The biaxial strain in the (11-20) plane at which Ti2CO (R-3m) reaches a chosen Fermi velocity

At which biaxial strain in the (11-20) plane does the Fermi velocity of Ti2CO (R-3m) come to 4.891 ×10⁵ m/s, within 0.040 ×10⁵ m/s? This is determined here with LAK calculations carried out in VASP. The crystal structures were not relaxed with the method used for the properties but, in a preceding step, with PBEsol. The calculations are possible at the settings -2, -1, 0, +1 and +2 % and at no others.

The search begins at +1 %, where the result is 4.775 ×10⁵ m/s.

Because the result is too low and a single run cannot reveal the direction to take, a further calculation follows at 0 %. It gives 4.975 ×10⁵ m/s.

Since the target of 4.891 ×10⁵ m/s falls between the results for 0 % and +1 %, and these are neighbouring settings, no setting in between is available to try. Neither result is within the tolerance, so the search stops here. The better of the two is 0 %, with 4.975 ×10⁵ m/s, and interpolating linearly gives about +0.4 % as the point where the target would be met.